Candidates are calculated one after another until one has a formation energy of -1.401 eV/atom, within 0.030 eV/atom. The pool holds 10 crystals that contain gallium. The method is PBE+D3(BJ) in VASP 6.6.1.

Earlier calculations provide the mean nearest-neighbour distance for all candidates. The table gives them.

```
candidate	structure	mean nearest-neighbour distance (Å)
GaTlSeS	P-3m1	2.54
AlGa4In3Se8	P3m1	2.54
Ga2Sb2Te5Se	Pm	2.84
Ga4Sb3As	P-43m	2.56
GaAgBr4	C2/m	2.59
GaPI	P-3m1	2.64
GaInSeS	P3m1	2.51
AlGaCl6	C2	2.34
K2Ga2SeS3	P3m1	2.45
AlGaTeSe2	R3m	2.62
```

Among crystals that contain gallium, a larger mean nearest-neighbour distance mostly goes with a higher formation energy. This rule comes from earlier results. It is used to pick the next candidate.

For GaAgBr4, the first candidate, the formation energy is -0.781 eV/atom. The target is lower. Hence AlGaCl6 is tried, whose mean nearest-neighbour distance is smaller at 2.34 Å. Its value is -1.416 eV/atom. This crystal is the one that was looked for.